We sought the biaxial strain in the (010) plane at which FeCoNi2 (Pmm2) had a density of 8.71 g/cm³, within 0.01 g/cm³, and answered the question with PET-OMat-S in UPET. Only the settings 0, +0.8, +1.6 and +2.4 % were open to calculation.

The value obtained in the first run, at 0 %, was 8.76 g/cm³. The current result was too high. As stretching a crystal usually lowers its density, the setting was moved to +1.6 %, where the value came out at 8.65 g/cm³. A linear estimate from the last two runs placed the target near +0.73 %. The run was made at the nearest available setting, +0.8 %, and gave 8.71 g/cm³. This lay within the tolerance of the target, and the search ended there after three runs.